### Progress report: strain along [100] under uniaxial stress and the transverse strain of HfTeSe (P2/m)

For HfTeSe (P2/m), I want to know at which strain along [100] under uniaxial stress the transverse strain equals 0.103 % to within 0.020 %. I run VASP 6.6.1 with PBE+D3(BJ) at a series of settings to find out. Runs are possible only at -2.4, -1.2, +1.2 and +2.4 %, so the answer has to come from these settings.

My first calculation was at -2.4 %. The result is 0.220 %. The value so far was too high. Since a crystal that is stretched in one direction usually shrinks across it, I moved to -1.2 %, on the side this points to, and obtained 0.097 %. This result lies within the tolerance, and I ended the search at this point. Interpolated between my runs, a value of exactly 0.103 % corresponds to roughly -1.26 %.